# Crystals of four elements: selection by formation energy

The task is to find which of 12 crystals of four elements has a formation energy of -0.85 eV/atom, within 0.10 eV/atom. Single-candidate runs with SevenNet-0 in SevenNet are used. The candidates and their mean nearest-neighbour distance, taken from earlier calculations:

```json
[
  {"candidate": "HfTi2NbO8 (Cmm2)", "mean nearest-neighbour distance (Å)": 1.999},
  {"candidate": "Mn2FeSnC (P4/mmm)", "mean nearest-neighbour distance (Å)": 2.104},
  {"candidate": "Ni3IrSi3Ge (Pm)", "mean nearest-neighbour distance (Å)": 2.350},
  {"candidate": "ZnBe3SeO3 (Pm)", "mean nearest-neighbour distance (Å)": 1.746},
  {"candidate": "KNb2CuO6 (R32)", "mean nearest-neighbour distance (Å)": 2.084},
  {"candidate": "Nb2VRu3Si3 (Amm2)", "mean nearest-neighbour distance (Å)": 2.503},
  {"candidate": "NaLaTi2O6 (I-42m)", "mean nearest-neighbour distance (Å)": 2.078},
  {"candidate": "HfSnPb2O6 (I4mm)", "mean nearest-neighbour distance (Å)": 2.166},
  {"candidate": "YAl3In2N6 (Cm)", "mean nearest-neighbour distance (Å)": 1.981},
  {"candidate": "Y4ZnN4O (P-43m)", "mean nearest-neighbour distance (Å)": 2.062},
  {"candidate": "Zr2TiGe3O9 (Amm2)", "mean nearest-neighbour distance (Å)": 1.922},
  {"candidate": "AlGaCdS4 (P2)", "mean nearest-neighbour distance (Å)": 2.326}
]
```

Earlier results for crystals of four elements show that those with a larger mean nearest-neighbour distance mostly have a higher formation energy. This guides the choice of candidates.

The search begins with Zr2TiGe3O9, for which the calculated formation energy is -2.28 eV/atom.

The value is below the target. The next candidate, HfSnPb2O6, has a larger mean nearest-neighbour distance (2.166 Å) and gives -2.02 eV/atom.

This is too low, so a crystal with a larger mean nearest-neighbour distance is next: AlGaCdS4, with a mean nearest-neighbour distance of 2.326 Å. It gives -0.84 eV/atom.

This crystal satisfies the tolerance for the target value -0.85 eV/atom, which ends the search after three runs.